A target band gap among crystals of three elements

We search 9 crystals of three elements for a band gap of 7.2 eV, within 0.2 eV, calculating one candidate at a time with PBE0@PBE in GPAW 26.7.0. The geometries were taken from an earlier relaxation with PBEsol, a method different from the one used here. For each candidate, the mean atomic mass is known in advance, as the following table shows.

```
candidate         structure  mean atomic mass (u)
In2CdSe4               Aem2                 93.99
MgSnO3     cubic perovskite                 38.20
MgZn3O4                  Pm                 35.56
MgHfO3                 Cmce                 50.16
ZrSiO4               I4_1/a                 30.55
ZrHf3O8                Pmm2                 62.89
BPO4                     P1                 17.63
ZnCdTe2                 R3m                108.25
Si5PbC6                P31m                 34.97
```

Within crystals of three elements, those with a higher mean atomic mass have in earlier results mostly shown a smaller band gap, so the mean atomic mass serves as a guide when choosing among the candidates. The first candidate is BPO4, whose band gap comes out at 8.5 eV. Since the result is above the target, we turn to a crystal with a higher mean atomic mass, namely Si5PbC6 (34.97 u). It gives 3.7 eV. Taking the last two results as points on a straight line places the target at a mean atomic mass near 22.33 u. With 30.55 u, ZrSiO4 is the nearest remaining candidate. It gives 7.2 eV. This crystal satisfies the target of 7.2 eV, which ends the search.